The question addressed here is what biaxial strain in the (001) plane gives Ge3As4 (I-43d) a strain normal to the plane of 2.67 %, allowing a deviation of 0.20 %. It is answered by calculations with PBEsol in GPAW. The setting may take the values -1.6, -0.8, +0.8 and +1.6 % and no others.

A first calculation at -0.8 % gives a value of 2.13 %. So far the value is too low. It is known that a crystal that is stretched in a plane usually gets thinner across it. The search therefore continues with -1.6 %, and the result is 3.12 %. The target of 2.67 % lies between the results for -1.6 % and -0.8 %, which are neighbouring settings, but neither result falls within the tolerance. The closer of the two is -1.6 %, with 3.12 %. Linear interpolation between the two results places the target at about -1.24 %.